**Finding the pressure that gives Li2TaNbO6 (Fm-3m) a chosen minimum direct gap**

The question is which pressure brings the minimum direct gap of Li2TaNbO6 (Fm-3m) to 1.994 eV, within 0.005 eV. Calculations with LDA in FLEUR answer it. The structures were relaxed beforehand with r2SCAN. The available settings are 0, 2.5, 5, 7.5 and 10 GPa. No others can be run.

Starting at 0 GPa yields 1.921 eV. The first setting lay at the edge of the range. The resulting value was too low. The search could only continue in one direction. It continued with 2.5 GPa. The value there is 1.944 eV.

A straight line through the last two results points to roughly 7.9 GPa. The next run uses 7.5 GPa, the nearest setting. It yields 1.994 eV. This is within the tolerance. The search ends.